## Picking one of the crystals that contain selenium by its density of states at the Fermi level

Our question: which of 8 crystals that contain selenium has a density of states at the Fermi level of 1.566 states/eV per atom, within 0.040 states/eV per atom? We calculate the density of states at the Fermi level for one candidate at a time, with PBE in FLEUR. Before these calculations, each structure was relaxed with PBEsol.

To guide the choice, we use the mean atomic mass. It is known for all candidates, as listed below.

| candidate | structure | mean atomic mass (u) |
|---|---|---|
| MoSe3 | ReO3 type | 83 |
| NaVSe2 | R-3m | 58 |
| LuSe | wurtzite | 127 |
| HfFeSe | half-Heusler | 104 |
| LiVSe2 | R-3m | 54 |
| LuSe | NiAs type | 127 |
| LuSe | rock salt | 127 |
| LuSe | zinc blende | 127 |

We can use a trend seen in crystals that contain selenium. Those with a higher mean atomic mass mostly have a lower density of states at the Fermi level.

Candidate one is LuSe (NiAs type), with a result of 0.719 states/eV per atom. To bring the value up, the next candidate has a lower mean atomic mass: NaVSe2 (58 u). The result is 1.559 states/eV per atom. This crystal is the one we were looking for.